**Which of the point defects in crystals that contain indium has the wanted change in volume per atom**

Which of 15 point defects in crystals that contain indium has a change in volume per atom of 0.83 %, within 0.10 %? To find out, we calculate the change in volume per atom with GFN1-xTB in tblite for one candidate after another.

Earlier calculations provide the distance to the site's neighbours for all candidates. They are collected here.

<table>
<tr><th>candidate</th><th>crystal structure</th><th>defect</th><th>mean distance to neighbours (Å)</th></tr>
<tr><td>Al3Ga2InAs6</td><td>P3m1</td><td>16.7% C</td><td>2.213</td></tr>
<tr><td>In3As2P</td><td>P3m1</td><td>S-doped, cell of 24 atoms</td><td>2.613</td></tr>
<tr><td>Ga3InP4</td><td>R3m</td><td>Sb-doped, cell of 32 atoms</td><td>2.608</td></tr>
<tr><td>Ga2InAs2P</td><td>P3m1</td><td>25% S</td><td>2.589</td></tr>
<tr><td>AlGaInP3</td><td>C2</td><td>Sn-doped, cell of 36 atoms</td><td>2.574</td></tr>
<tr><td>Al2Ga3InP6</td><td>P3m1</td><td>11.1% Si</td><td>2.282</td></tr>
<tr><td>AlIn3P4</td><td>R3m</td><td>Zn-doped, cell of 32 atoms</td><td>2.569</td></tr>
<tr><td>AlGaInAs3</td><td>P3m1</td><td>Pb-doped, cell of 24 atoms</td><td>2.755</td></tr>
<tr><td>AlIn6As2P5</td><td>R3m</td><td>5.56% Si</td><td>2.268</td></tr>
<tr><td>Al7InAs2P6</td><td>C2</td><td>Ge-doped, cell of 32 atoms</td><td>2.556</td></tr>
<tr><td>In6SbP5</td><td>Pm</td><td>Zn-doped, cell of 24 atoms</td><td>2.519</td></tr>
<tr><td>Al2Ga2InAs5</td><td>R3m</td><td>Si-doped, cell of 30 atoms</td><td>2.356</td></tr>
<tr><td>Al2GaIn4P7</td><td>R3m</td><td>8.33% Zn</td><td>2.527</td></tr>
<tr><td>Al2InP3</td><td>P3m1</td><td>Sn-doped, cell of 24 atoms</td><td>2.590</td></tr>
<tr><td>AlIn2P3</td><td>P3m1</td><td>25% Hg</td><td>2.587</td></tr>
</table>

Earlier results for point defects in crystals that contain indium show that those with a larger distance to the site's neighbours mostly have a larger change in volume per atom. This guides the choice of the next candidate.

The search begins with Al2GaIn4P7 with 8.33% Zn, and the result is 0.01 %. Since the value falls short of the target, Sn-doped AlGaInP3 was taken next because of its larger distance to the site's neighbours of 2.574 Å. The result is 0.81 %. That matches the target of 0.83 %, so this crystal is the one sought.